### The thickness of a film with (001) faces at which ScVO4 (I4_1/a) reaches the minimum direct gap I was after

At which thickness of a film with (001) faces does the minimum direct gap of ScVO4 (I4_1/a) come to 4.871 eV, within 0.004 eV? I tried to answer this with HISS calculations in the unnamed code. I used crystal structures that had already been relaxed with HSE06. The settings available to me were limited to 5.3, 7.9, 10.6 and 13.2 Å.

At 13.2 Å, the result is 4.845 eV.

Because I had started at an extreme setting and fallen short, there was only one direction left to go. I moved to 7.9 Å and obtained 4.882 eV.

The target falls somewhere between 7.9 Å and 13.2 Å. At 10.6 Å, between the two, I get 4.873 eV.

That result lies within the tolerance, so three runs were all it took.

Laid out in one place, and in the order in which they were made, the runs look like this.

| thickness (Å) | minimum direct gap (eV) |
|---|---|
| 13.2 | 4.845 |
| 7.9 | 4.882 |
| 10.6 | 4.873 |